A crystal with a chosen density among crystals of space group P-4m2 that contain cobalt

Among 8 crystals of space group P-4m2 that contain cobalt, one with a density of 8.72 g/cm³ is sought. The tolerance is 0.30 g/cm³. Candidates are calculated one after the other with PBE in VASP.

For all candidates, the mean atomic mass is known in advance. The values follow.

| candidate | mean atomic mass (u) |
|---|---|
| Mn3Co3Pt2 | 91 |
| FeCo3Pt4 | 127 |
| Na2FeCoAs2 | 52 |
| LaScCo2Te2 | 93 |
| Li2CrCoP2 | 31 |
| CdCoTe2 | 107 |
| Nb2Co8CuMo | 68 |
| Li2MnCoP2 | 32 |

Among crystals of space group P-4m2 that contain cobalt, a higher mean atomic mass mostly goes with a higher density. Earlier results show this. The choice of candidate follows from it. The first candidate is Mn3Co3Pt2. Its density comes out at 11.68 g/cm³. Too high. The next pick is Nb2Co8CuMo, whose mean atomic mass is lower, at 68 u. The result is 9.21 g/cm³. A linear estimate from the last two results points to a mean atomic mass near 63 u. The closest candidate left is Na2FeCoAs2, with 52 u. Its result is 4.87 g/cm³. After three runs, the search stops. The wanted crystal should have a mean atomic mass from 52 u to 68 u. That follows from the results and the rule used so far. No candidate left to try lies in this interval. The closest result is that of Nb2Co8CuMo, with 9.21 g/cm³.